In this example we want to find the strain along [100] under uniaxial stress at which the uniaxial stress of TiSiGe (F222) comes to 5.5 GPa, within 0.7 GPa. We answer this with calculations using PBEsol in GPAW. Only -3, -1.5, +1.5 and +3 % are available as settings for the runs, and any answer must be chosen from among them.

The first run is made at −3 % and gives a value of −8.4 GPa. Since the result so far is too low and since more stretching needs more tensile stress, the sensible next step is −1.5 %. Running it gives −4.0 GPa. From a linear estimate based on the latest two runs, the target should be reached at about +1.7 %. We choose +1.5 % as the nearest setting and obtain 3.7 GPa. The value moved toward the target without reaching it, so we take a further step to +3 %. The result is 7.1 GPa. Since +1.5 % and +3 % are neighbours and the target 5.5 GPa lies between their results, there is nothing left to try, and neither result is close enough. The best we can offer is +3 %, with 7.1 GPa. A straight line through the two results reaches the target at roughly +2.3 %.

The following table sums up each run discussed so far, starting with the earliest.

\begin{tabular}{lr}
\hline
strain (\%) & uniaxial stress (GPa) \\
\hline
-3 & -8.4 \\
-1.5 & -4.0 \\
1.5 & 3.7 \\
3 & 7.1 \\
\hline
\end{tabular}